Calculations with PBEsol in GPAW are used to find the biaxial strain in the (0001) plane at which the volume per atom of Si3Ge7 (R3m) comes to 22.0 Å³, within 0.1 Å³. The available runs cover -3, -1.5, 0, +1.5 and +3 % and nothing in between.

Starting from +1.5 %, the calculation gives 22.6 Å³.

So far the result is too high, and stretching a crystal usually gives it more volume. That points the search toward 0 %, where the value becomes 22.0 Å³. The value meets the target of 22.0 Å³ within the tolerance. The search is complete after two runs.